The task is to find the strain along [001] under uniaxial stress that brings the volume per atom of GaInCu2Se4 (I-42m) to 24.062 Å³. A deviation of up to 0.006 Å³ is accepted. We use SevenNet-l3i5 in SevenNet. The calculations can be done at 0, +0.75, +1.5 and +2.25 % only.

The first run, at 0 %, gives 23.946 Å³.

The current result is too low. Because stretching a crystal usually gives it more volume, the search turned to +1.5 %, which gave 24.024 Å³.

A straight line through the last two runs reaches the target at about +2.23 %. The nearest available setting is +2.25 %. It gives 24.063 Å³.

This is within the tolerance, and the search ends.